Which shear strain between [1-100] and [0001] gives GeSnTeS (R3m) the wanted minimum direct gap

At which shear strain between [1-100] and [0001] does the minimum direct gap of GeSnTeS (R3m) reach 0.53 eV, within 0.01 eV? This is answered with HSE06@PBE calculations in GPAW. Relaxation of the structures had been done with r2SCAN+rVV10 in advance. The accessible settings are limited to 0, +1.12, +2.25 and +3.38 %, and no intermediate values can be run.

A first run at 0 % yields 0.56 eV. With the first run at the end of the available range and its result too high, all remaining candidates lie on one side. +2.25 % is tried next and gives 0.49 eV. Using a straight line through the last two runs, the estimate is about +1.0 %. The nearest setting, +1.12 %, yields 0.53 eV. This meets the target of 0.53 eV within the tolerance, and no further runs are needed after three runs.